The aim here is to find the biaxial strain in the (0001) plane at which the minimum direct gap of ZnS (wurtzite) equals 2.36 eV to within 0.01 eV. The calculations use revPBE+D3(BJ) as implemented in SIESTA 5.4.2. Calculations are available only at 0, +1, +2 and +3 %.

At 0 %, the starting point, the value is 2.62 eV. A value that is too high at the extreme setting of the range leaves only one direction open. The search continued with +1 % and obtained 2.58 eV. Moving further in the same direction, to +2 %, gives 2.47 eV. A straight line through the previous two results crosses the target at about +3.0 %. Taking the nearest available setting, +3 %, yields 2.36 eV. This lies within the tolerance, and the search ends after four runs.

Every run mentioned above appears in the following table, ordered as the runs were carried out.

```
strain (%)  minimum direct gap (eV)
0                              2.62
1                              2.58
2                              2.47
3                              2.36
```